To find out which pressure gives TiPt (CsCl type) a volume per atom of 15.62 Å³, within 0.04 Å³, we carry out a series of PW91+SOC calculations in VASP 6.6.1. Calculations are available only at the following settings: 0, 3, 6 and 9 GPa.

The search opens with a run at 0 GPa, which gives 16.10 Å³.

The value so far is too high. Since pressure lowers the volume per atom, the next setting to try is 6 GPa, which gives 15.61 Å³.

This is close enough to 15.62 Å³ to end the search, which took two runs in total.